Calculations with r2SCAN in VASP are made for one candidate after another, to find which of 8 crystals with the rutile structure has a Debye temperature of 548 K within 10 K. Values of volume per atom from prior calculations are available for all candidates:

| candidate | volume per atom (Å³) |
|---|---|
| FeF2 | 12.0 |
| CoF2 | 11.5 |
| MgH2 | 10.0 |
| MgF2 | 10.7 |
| MnF2 | 13.0 |
| NiF2 | 11.0 |
| SiO2 | 7.8 |
| GeO2 | 9.3 |

Previous calculations on crystals with the rutile structure show a tendency for the Debye temperature to be lower when the volume per atom is larger, and this informs the selection.

First, GeO2 is calculated, giving 778 K. The value lies above the target. The next candidate has a larger volume per atom: MgF2, at 10.7 Å³, which gives 633 K. From a straight line through the last two points, a volume per atom of about 11.5 Å³ is expected to meet the target. CoF2 comes closest at 11.5 Å³ and gives 415 K. The last two results, joined by a straight line, point to a volume per atom near 11.0 Å³. The closest remaining candidate, NiF2 (11.0 Å³), gives 445 K. The search ends here without a match. On the results so far and the rule guiding the search, the sought crystal should have a volume per atom between 10.7 Å³ and 11.0 Å³, but none of the untried candidates falls in that range. The nearest result was that of MgF2, at 633 K.